Which of 10 crystals that contain hydrogen has a minimum direct gap of 3.9 eV, within 0.2 eV? We calculate the minimum direct gap with LDA in SIESTA, one candidate at a time. The structures used here come from an earlier relaxation with PBEsol.

Each candidate has a known mean atomic mass, as follows:

```json
[
  {"candidate": "NaLi2H3", "structure": "P-3m1", "mean atomic mass (u)": 7},
  {"candidate": "CaH2CClO3", "structure": "C2/m", "mean atomic mass (u)": 17},
  {"candidate": "CsPH2O4", "structure": "P2_1/m", "mean atomic mass (u)": 29},
  {"candidate": "Sr5As3H", "structure": "P6_3/mcm", "mean atomic mass (u)": 74},
  {"candidate": "Ca2MgBi2H4O10", "structure": "P-1", "mean atomic mass (u)": 36},
  {"candidate": "NaBH4", "structure": "P4_2/nmc", "mean atomic mass (u)": 6},
  {"candidate": "Ca2MgAs2H4O10", "structure": "P-1", "mean atomic mass (u)": 22},
  {"candidate": "Ca2MgSb2H4O10", "structure": "P-1", "mean atomic mass (u)": 27},
  {"candidate": "Ca2MgP2H4O10", "structure": "P-1", "mean atomic mass (u)": 17},
  {"candidate": "Ba5As3H", "structure": "P6_3/mcm", "mean atomic mass (u)": 101}
]
```

Among crystals that contain hydrogen, earlier results link mean atomic mass and minimum direct gap: those with a higher mean atomic mass mostly have a smaller minimum direct gap. This helps us pick.

The search begins with NaBH4, which gives 6.0 eV. The result is above the target. Next: a crystal with a higher mean atomic mass, namely Ca2MgBi2H4O10 (36 u). Result: 1.4 eV. A straight line through the last two results reaches the target at a mean atomic mass near 20 u. The closest candidate still left is Ca2MgAs2H4O10 (22 u), which gives 3.9 eV. So this is the crystal we were looking for.